Searching among crystals that contain selenium for a target Fermi velocity

Task: among 14 crystals that contain selenium, find one with a Fermi velocity of 4.34 ×10⁵ m/s to within 0.20 ×10⁵ m/s. Candidates are calculated one after another with PBE in GPAW 26.7.0. For a start, here is the mean nearest-neighbour distance of each candidate from earlier calculations.

```
candidate  structure  mean nearest-neighbour distance (Å)
CaCuSeO         Pmmm                                2.309
InSe       rock salt                                2.955
AlPbAsSe      P4/mmm                                2.875
GaTlSeS       P4/mmm                                2.808
GaAuSe2          R3m                                2.505
Zn2TeSe         Amm2                                2.562
LuSe       rock salt                                2.820
GaAuSeS          R3m                                2.642
ScAgSe2       P4/mmm                                2.753
AlTlSeS       P4/mmm                                2.796
CuSe        wurtzite                                2.383
MoSeO2        P4/mmm                                2.055
Mn2TeSe       P4/mmm                                2.784
HgSnSe2         R-3m                                2.956
```

Among crystals that contain selenium, a larger mean nearest-neighbour distance mostly goes with a higher Fermi velocity in earlier results. We use that to guide the choice.

The first run is Mn2TeSe, giving 4.65 ×10⁵ m/s. Too high, so we chose ScAgSe2, with a smaller mean nearest-neighbour distance of 2.753 Å. It gives 5.08 ×10⁵ m/s. The result for ScAgSe2 goes against the guide, so there is more at play than mean nearest-neighbour distance. We keep going. Since the value exceeds the target, the next candidate is GaAuSeS, whose mean nearest-neighbour distance is smaller at 2.642 Å. Its result is 6.08 ×10⁵ m/s. Not what the rule of thumb predicted: GaAuSeS is further off. Mean nearest-neighbour distance isn't everything here. On to the next. Since the value exceeds the target, the next candidate is CuSe, whose mean nearest-neighbour distance is smaller at 2.383 Å. Its result is 4.46 ×10⁵ m/s. That matches 4.34 ×10⁵ m/s within the tolerance, so this is our crystal.